We want to know at which thickness of a film with (001) faces the work function of FeNi (Pmma) comes to 4.616 eV, allowing a deviation of 0.001 eV. Calculations with PBEsol in Quantum ESPRESSO give the answer. The runs can only be made at the following settings: 4.3, 8.6, 12.9 and 17.2 Å.

As a starting point, we take 12.9 Å. The result is 4.613 eV.

We are below the target, but one run cannot tell us the direction. A second run at 8.6 Å gives 4.616 eV. This meets the tolerance, and the search finishes.